The pressure is sought at which the volume per atom of Si8Ge3C5 (Pm) comes to 11.9 Å³, within 0.1 Å³. The volume per atom is calculated with PBEsol in VASP. Restriction: the setting is limited to 0, 5, 10 and 20 GPa.

Run 1 (0 GPa): 13.3 Å³. It is known that pressure lowers the volume per atom. With the value too high, the search moves to 10 GPa, which gives 12.5 Å³.

By a straight line through the last two points, the target lies at about 17.5 GPa. Next run at 20 GPa, the nearest possible setting, gives 11.9 Å³. This is close enough to the target, and the search ends here after three runs.